Which of the crystals that contain oxygen comes closest to the target band gap

Which of 10 crystals that contain oxygen has a band gap of 5.34 eV, within 0.20 eV? To answer this, we calculated the band gap of the candidates one at a time, with rSCAN in VASP 6.6.1. All calculations start from structures that had previously been relaxed with PBEsol. The mean atomic mass of every candidate is already known and is listed in the table below.

| candidate | mean atomic mass (u) |
|---|---|
| TaNbO5 (Cm) | 50.55 |
| NaNbO3 (R3c) | 32.78 |
| SiO2 (P6_3/mmc) | 20.03 |
| HfSnNO (R3m) | 81.80 |
| ZrMo2O8 (C2/m) | 37.37 |
| TiFe2BiO6 (R3) | 46.45 |
| Sr3CaO4 (Pm-3m) | 45.87 |
| GaFe2O4 (spinel) | 35.06 |
| TiSiO4 (F-43m) | 23.32 |
| RuSnPb2O6 (P4/mmm) | 73.02 |

Earlier results for crystals that contain oxygen show that those with a higher mean atomic mass mostly have a smaller band gap, and this was used to guide the choice of candidates. The first candidate was ZrMo2O8, whose band gap came out as 3.14 eV. With the value below the target, we moved to SiO2, whose mean atomic mass of 20.03 u is lower, and found 5.95 eV. A linear estimate from the latest two points places the target at a mean atomic mass of about 23.79 u, and TiSiO4, whose mean atomic mass of 23.32 u is closest among those left, gave 4.54 eV. No crystal matching the target of 5.34 eV was found. According to the rule that steered the search and the values computed so far, the wanted crystal would have a mean atomic mass somewhere between 20.03 u and 23.32 u, and the untried candidates all lie outside this window. The result closest to it was SiO2's, at 5.95 eV, after three runs in all.